**Dependence of the minimum direct gap of MgZnSeS (P3m1) on pressure**

Using GLLB-SC in GPAW, we search for the pressure at which MgZnSeS (P3m1) has a minimum direct gap of 3.51 eV, to within 0.02 eV. All structures used here were relaxed beforehand with r2SCAN. Calculations are available only at 0, 1.5, 3 and 6 GPa.

The first run, at 6 GPa, gives 3.77 eV. The first run sat at the edge of the available settings and exceeded the target. The search therefore moved inward to 1.5 GPa, where the result was 3.50 eV. This value falls within the tolerance, and no further runs are needed. Between the runs, interpolation gives about 1.67 GPa for a value of exactly 3.51 eV.